# Finding a crystal with a wanted minimum direct gap among crystals of four elements

The question was which of 10 crystals of four elements has a minimum direct gap of 2.463 eV, within 0.100 eV. The minimum direct gap had to be calculated with SCAN in VASP 6.6.1 for one candidate at a time. Earlier calculations provide the formation energy for all of the candidates, which I list here.

```
candidate,structure,formation energy (eV/atom)
TaPb2BiO6,C2/m,-1.898
CaZrSeO2,P4/mmm,-2.792
BaSrHf2O6,Fm-3m,-3.746
KLaTi2O6,Amm2,-3.450
AlGaInAs3,P3m1,-0.408
Hf4NiPt3Ge4,R3m,-1.166
BaNbAsO6,P312,-2.464
Sr2ZrTiO6,P4mm,-3.568
AlInAsP,Pmn2_1,-0.485
HfSiGeO6,P2,-2.767
```

Earlier results for crystals of four elements show that those with a higher formation energy mostly have a smaller minimum direct gap. I used this to guide the choice of candidates.

1. The first candidate was BaSrHf2O6, for which the minimum direct gap came out as 4.206 eV.
2. The result being too high, the next candidate was TaPb2BiO6, which has a higher formation energy (-1.898 eV/atom). It gave 2.452 eV.

That result identifies the crystal I was looking for, and no further candidates were examined.